**Choosing the pressure for a target lattice parameter c in CdCu2SnO4 (P-3m1)**

For CdCu2SnO4 (P-3m1), we search for the pressure that gives a lattice parameter c of 11.4909 Å, with a tolerance of 0.0070 Å. The calculations use PBEsol in the unnamed plane-wave code. Calculations are limited to this set: 0, 5, 10, 15 and 20 GPa.

We start at 0 GPa and get 11.4458 Å.

The first run used the setting at one end of the range, and its result was too low. That leaves only the settings on one side, so the next run uses 10 GPa, which gives 11.4759 Å.

Fitting a straight line to the last two points gives about 15.0 GPa. The closest setting we can use is 15 GPa, with a result of 11.5129 Å.

No available setting hits the target. The settings 10 GPa and 15 GPa are neighbours, and 11.4909 Å falls between their results without either coming close enough. The best we have is 10 GPa, which gives 11.4759 Å. Interpolating linearly between them, the target would be reached at about 12.0 GPa.